At which strain along [100] under uniaxial stress does the band gap of Si2N2O (Cmc2_1) come to 4.767 eV, within 0.020 eV? Calculations with PBEsol in Quantum ESPRESSO 7.5 give the answer. The atomic positions and cell shapes were taken from a prior relaxation with PBE. Calculations are available only at the following settings: -2, -1, 0, +1 and +2 %.

We start at 0 %, which gives 4.839 eV. Too high. Since one point says nothing about the direction, we make a second run at -2 %, which gives 4.968 eV. A straight line through the two latest points meets the target at roughly +1.1 %, so the next run is at the nearest available setting, +1 %. It yields 4.755 eV. That is close enough to the target of 4.767 eV, and the search ends after three runs.